The study seeks the thickness of a film with (010) faces at which Zn2CdHgS4 (Cm) has a minimum direct gap of 2.453 eV, within 0.040 eV. We run PBE+D3 in VASP to find it. The crystal structures stem from an earlier PBEsol relaxation. Runs are available at 3.9, 5.9, 7.9 and 9.9 Å and at no other setting.

At 9.9 Å, the first calculation yields 1.663 eV. Because the first run sits at an extreme setting and falls short of the target, every remaining candidate lies on one side of it. The next run uses 5.9 Å and yields 2.047 eV. The change points the right way but falls short. We go on to 3.9 Å and obtain 2.429 eV. The result lies within the tolerance, which ends the search after three runs.